Among 14 crystals that contain lead, a crystal with a Debye temperature of 418.75 K, within 10.00 K, was sought. Candidates were calculated one after another with SevenNet-l3i5 in SevenNet 0.13.0.

The volume per atom of each candidate was already known from earlier calculations and is listed below.

| candidate | volume per atom (Å³) |
|---|---|
| Ba2TiPbO6 (P4/mmm) | 14.809 |
| PbTiO3 (cubic perovskite) | 12.524 |
| Si7Ge3Pb2 (Cm) | 23.952 |
| Pt3Pb (Cu3Au type) | 17.671 |
| ZrHfPb2O6 (P4/mmm) | 14.633 |
| Sn3PbSeS3 (Immm) | 26.121 |
| Sc2SnPbO6 (R-3) | 14.567 |
| Pb2Sb3AsO12 (P312) | 14.768 |
| Ca3PbO (Pm-3m) | 23.256 |
| Th3Pb2 (P4/mbm) | 32.129 |
| NbAlPb2O6 (Fm-3m) | 12.517 |
| Ba2SnPbO6 (P4/mmm) | 15.637 |
| Pb4SeS3 (P2/c) | 27.849 |
| Zr2HfPb3O9 (P3m1) | 15.078 |

In selecting candidates, I relied on the trend found earlier for crystals that contain lead: those with a larger volume per atom mostly showed a lower Debye temperature.

The first candidate was NbAlPb2O6, whose Debye temperature came out as 438.11 K. This was too high, so a crystal with a larger volume per atom was tried next: Sc2SnPbO6, with a volume per atom of 14.567 Å³. It gave 414.44 K. This was the crystal that had been sought, and the search ended there.